Searching among crystals that contain gallium for a wanted band gap

Here we search 12 crystals that contain gallium for one with a band gap of 0.74 eV, with a tolerance of 0.07 eV. Each step is a TPSS calculation in VASP for a single candidate. The table below lists the mean nearest-neighbour distance of each candidate, taken from earlier calculations.

```
candidate           mean nearest-neighbour distance (Å)
AlGaSbP (Pmm2)                                    2.479
Ga3AlAs4 (P-43m)                                  2.470
AlGa3P2N2 (P3m1)                                  2.076
AlGa2SbAs2 (I-4m2)                                2.518
AlGaNi2 (Heusler)                                 2.489
Ga4As3P (Pm)                                      2.425
Ga3As2P (Imm2)                                    2.409
Ga3InN4 (P3m1)                                    1.976
Sc2GaInO6 (P-6m2)                                 2.044
Ca3GaO (Pm-3m)                                    2.598
GaN (wurtzite)                                    1.960
Sc2GaN3 (I4/mmm)                                  2.170
```

When we look at earlier results for crystals that contain gallium, a larger mean nearest-neighbour distance tends to go with a smaller band gap. That gives us a sensible way to choose.

The first candidate is Sc2GaInO6, and its band gap comes out as 2.41 eV.

The result is above the target. Following the rule of thumb, we move to a larger mean nearest-neighbour distance and choose Ca3GaO (2.598 Å), which gives 0.00 eV.

From a linear estimate through the last two points, the target lay near a mean nearest-neighbour distance of 2.428 Å. The nearest candidate left was Ga4As3P, with 2.425 Å. Its result was 0.73 eV.

This lies within the tolerance, so the search ends with this crystal.